Target transverse speed of sound: a search through crystals that contain niobium

Among 9 crystals that contain niobium, one with a transverse speed of sound of 2.253 km/s is sought. The tolerance is 0.090 km/s. Calculations use PBEsol in VASP and cover one candidate per run. For each candidate, the volume per atom was calculated earlier. The table below collects these values.

| candidate | structure | volume per atom (Å³) |
|---|---|---|
| NbWSi4 | P4/mmm | 13.9 |
| NaNbN2 | R-3m | 11.8 |
| Li3NbO4 | I-42m | 11.3 |
| TaNbMo2 | Heusler | 16.3 |
| NbAlRu2 | P4/mmm | 14.3 |
| NbAlIr2 | P4/mmm | 14.5 |
| NbCu3S4 | I-42m | 18.2 |
| TaNbW2 | P4/mmm | 16.5 |
| NbRe2 | CdI2 type | 15.4 |

Guide for the search: earlier results for crystals that contain niobium. In these, the transverse speed of sound is mostly lower where the volume per atom is larger.

The first candidate is TaNbMo2. Its transverse speed of sound comes out as 2.778 km/s. The last result is too high. A crystal with a larger volume per atom is next. This is NbCu3S4, with a volume per atom of 18.2 Å³. It gives 1.866 km/s. The last result is too low. A crystal with a smaller volume per atom is next. This is TaNbW2, with a volume per atom of 16.5 Å³. It gives 2.284 km/s. Its value meets the target of 2.253 km/s within the tolerance. The search stops with this crystal.